# Finding the biaxial strain in the (001) plane that gives AuSn4 (Ccce) a target density

For AuSn4 (Ccce), we seek the biaxial strain in the (001) plane at which the density equals 9.03 g/cm³ within 0.02 g/cm³, using PBEsol calculations in VASP 6.6.1. For reference, the available settings are -2.25, -1.5, -0.75 and 0 %, and no others.

A first run is made at 0 %. The result is 8.98 g/cm³. It is known that stretching a crystal usually lowers its density. With the current value too low, the next setting to try is -1.5 %, which yields 9.13 g/cm³.

A linear estimate based on the two most recent runs points to about -0.50 %. Running at the nearest setting, -0.75 %, gives 9.06 g/cm³. The search stops here with no setting found. The target of 9.03 g/cm³ falls between the results for the neighbouring settings -0.75 % and 0 %, but both miss the tolerance. The closest result is 9.06 g/cm³, for -0.75 %. Between them, a straight line reaches the target at about -0.47 %.